This search covers 13 crystals of three elements. The target effective electron mass is 0.46 mₑ, with a tolerance of 0.03 mₑ. One candidate at a time is calculated with r2SCAN+D3(BJ), using VASP.

We already have the minimum direct gap of each candidate from earlier calculations. The values are as follows.

```
candidate  structure  minimum direct gap (eV)
Mg2PCl           R3m                     0.63
SnPbI6            R3                     1.04
Ga5InSe6          Cm                     1.26
Sb4Se3S3          Pm                     1.19
Ge2CO2         I-4m2                     1.97
In2TeSe        P-3m1                     0.63
BiSbSe3          R3m                     0.38
ZnSnO3           R3m                     0.43
GaB7N8          Imm2                     2.20
Sb4Se3S3      Pmc2_1                     1.25
ZrIN            Pmmn                     1.67
Ge3Bi2O9      P6_3/m                     3.60
In2TeSe       Pmn2_1                     0.73
```

Among crystals of three elements, a larger minimum direct gap mostly goes with a larger effective electron mass. Earlier results show this. We use it to choose the next candidate.

The first candidate is Sb4Se3S3 (Pmc2_1). Its effective electron mass comes out at 0.35 mₑ. The result is too low. The search moves to a larger minimum direct gap. The next candidate is ZrIN, at 1.67 eV. It yields 0.45 mₑ. This value is close enough to 0.46 mₑ. The search is complete after two runs.